## Setting the biaxial strain in the (11-20) plane to reach a chosen volume per atom in ScAl2GaO6 (R3)

This section looks at the volume per atom of ScAl2GaO6 (R3). We look for the biaxial strain in the (11-20) plane where it equals 9.972 Å³, within 0.020 Å³. All runs use PBE in VASP. The runs are limited to -1.6, -0.8, 0, +0.8 and +1.6 %.

We begin with a run at 0 %. It gives 9.870 Å³. The value so far is too low. We know that stretching a crystal usually gives it more volume. So the next run used +0.8 %. It gave 9.968 Å³. This meets the target. The setting is +0.8 %, and the value is 9.968 Å³. The search took two runs.